Which strain along [1-100] under uniaxial stress brings the minimum direct gap of W2TeS3 (P3m1) to 1.073 eV? We accept anything within 0.006 eV. To find out, we run rev-vdW-DF2 in Quantum ESPRESSO. The catch is that runs exist for -1, -0.5, 0, +0.5 and +1 % and for nothing in between.

At 0 %, the first run gives 1.030 eV. That is too low. One run does not tell us which way to go, so we try +0.5 %. It gives 1.001 eV. We moved away from the target. Turning around, we run at -0.5 % and get 1.062 eV. The value improved but has not reached the target. So we continue to -1 %, which gives 1.094 eV. The target 1.073 eV lies between the results for -1 % and -0.5 %. These two are neighbours among the settings. Neither result is within the tolerance. The closest is -0.5 %, with 1.062 eV. A straight line between the two results reaches the target at about -0.67 %.